The shear strain between [001] and [110] at which AlAs (zinc blende) reaches a target band gap

Calculations with HSE06 in VASP locate the shear strain between [001] and [110] at which the band gap of AlAs (zinc blende) comes to 1.876 eV, accepting a deviation of 0.010 eV. All crystal structures are relaxed beforehand with r2SCAN. We compute this quantity only at 0, +1.5, +3 and +4.5 %.

Starting at +3 %, we obtain a value of 1.969 eV. The value exceeds the target. Since one run does not reveal the direction, we calculate a second point at +4.5 % and obtain 1.873 eV. With this value inside the tolerance around the target of 1.876 eV, the search concludes. Between the runs, an interpolation gives exactly 1.876 eV at roughly +4.45 %.